This search runs through 11 crystals of three elements, one MACE-MPA-0+D3(BJ) calculation in MACE at a time, until a transverse speed of sound of 3.55 km/s, within 0.10 km/s, turns up.

For each candidate, the table lists the mean atomic mass, which is known beforehand.

```
candidate	mean atomic mass (u)
Hf3Si3N8 (C2)	52.3
GeSb2O5 (Cmc2_1)	49.5
SiC5N8 (R-3m)	14.3
MgZn4O5 (C2/m)	36.6
Ga5InAs6 (P3m1)	76.1
Sc2ZnO4 (spinel)	31.3
ZnSiO3 (C2/m)	28.3
AlIn7N8 (Cm)	58.9
Si7SnC8 (Cm)	25.7
ZrSiTe (P4/nmm)	82.3
La2Si2O7 (P2_1/m)	40.5
```

Earlier data on crystals of three elements suggest that the mean atomic mass and the transverse speed of sound move apart: a higher mean atomic mass mostly comes with a lower transverse speed of sound. The choice of candidates follows this. Sc2ZnO4 goes first, with a transverse speed of sound of 4.07 km/s. Too high. We turn to La2Si2O7, whose mean atomic mass is higher at 40.5 u, and obtain 3.04 km/s. A linear estimate places the target at a mean atomic mass of about 35.9 u. The candidate nearest to that is MgZn4O5, at 36.6 u, and it gives 3.55 km/s. This crystal fits the target, and the search finishes after three runs.